## Search over biaxial strain in the (0001) plane for a target mean nearest-neighbour distance in Ti2AlCuO6 (R3)

The target is a mean nearest-neighbour distance of 1.9172 Å for Ti2AlCuO6 (R3), with a tolerance of 0.0010 Å. We vary the biaxial strain in the (0001) plane and compute each setting with PBEsol in the unnamed code. Runs are possible only at -1.2, 0, +1.2 and +2.4 %, and the search therefore stays within this set.

The first run, at +1.2 %, gives 1.9068 Å.

The current value is too low. Since stretching a crystal usually moves its atoms apart, the search moves to +2.4 %, which gives 1.9174 Å.

The value falls within the tolerance. We stop the search.